Screening crystals that contain nitrogen for a set value of effective electron mass

Among 12 crystals that contain nitrogen, one is sought whose effective electron mass equals 2.914 mₑ to within 0.100 mₑ. Candidates are calculated one by one with PBE+D3(BJ) in GPAW 26.7.0. The table lists the band gap of each candidate, taken from earlier calculations.

<table>
<tr><th>candidate</th><th>structure</th><th>band gap (eV)</th></tr>
<tr><td>AlBN2</td><td>P-3m1</td><td>2.1</td></tr>
<tr><td>ZrTi3N4Cl4</td><td>Cmm2</td><td>0.8</td></tr>
<tr><td>ZrTiI2N2</td><td>Pmm2</td><td>0.4</td></tr>
<tr><td>Ba2H3NO6</td><td>P-62m</td><td>2.8</td></tr>
<tr><td>ZrHfN2Cl2</td><td>C2/m</td><td>2.0</td></tr>
<tr><td>MgSiN2</td><td>P3m1</td><td>1.6</td></tr>
<tr><td>BN</td><td>zinc blende</td><td>4.5</td></tr>
<tr><td>HfTi3N4Cl4</td><td>Cmm2</td><td>0.8</td></tr>
<tr><td>BaSrH3NO6</td><td>P-6</td><td>2.9</td></tr>
<tr><td>In2NCl</td><td>Pmn2_1</td><td>1.1</td></tr>
<tr><td>B2PN</td><td>Cmm2</td><td>0.6</td></tr>
<tr><td>AlB7N8</td><td>Amm2</td><td>2.2</td></tr>
</table>

Previous results for crystals that contain nitrogen relate the two properties. Those with a larger band gap mostly have a larger effective electron mass, and this directs the choice.

1. The calculation for ZrTiI2N2, the first candidate, yields 0.340 mₑ.
2. A value below the target calls for a larger band gap. The choice is Ba2H3NO6, whose band gap is 2.8 eV, and its result is 3.762 mₑ.
3. Joining the last two results by a straight line gives a band gap of about 2.2 eV for the target. AlB7N8, whose band gap is 2.2 eV, is the nearest remaining choice and gives 0.612 mₑ.

The search yields no result. By the rule of the search and the values obtained so far, the required band gap is between 2.2 eV and 2.8 eV. The candidates not yet tried all fall outside this range. The closest value, 3.762 mₑ, belongs to Ba2H3NO6.